We look for the biaxial strain in the (001) plane at which HfGeO4 (I4_1/a) has a maximum zone-centre phonon frequency without LO shift of 811.0 cm⁻¹, within 4.0 cm⁻¹, using r2SCAN calculations in the unnamed plane-wave code. Calculations are available only at the following settings: -1.2, 0, +1.2 and +2.4 %.

The first run, at +2.4 %, gives 760.9 cm⁻¹. The opening run took the outermost setting and fell short of the target. This leaves a single direction open. Moving to 0 % gives 800.3 cm⁻¹. Drawing a straight line through the last two results puts the target near -0.7 %. At the nearest setting, -1.2 %, the result is 820.2 cm⁻¹. No setting meets the tolerance. The target of 811.0 cm⁻¹ lies between the results for the neighbouring settings -1.2 % and 0 %, but neither is close enough. The nearer one is -1.2 %, with 820.2 cm⁻¹. A straight line between the two results reaches the target at about -0.6 %.